For CaMgTa2N4 (I-4m2), the biaxial strain in the (001) plane is varied until the density lies within 0.020 g/cm³ of 9.155 g/cm³. The density at each setting is calculated with PET-OMat-S in UPET. Runs are available only at -2.25, -1.5, -0.75 and 0 %.

The first run, at 0 %, gives 8.941 g/cm³. The current value is too low, and stretching a crystal usually lowers its density. This points to -1.5 % as the next setting. It gives 9.149 g/cm³. This meets the target of 9.155 g/cm³ within the allowed deviation. No further runs are needed.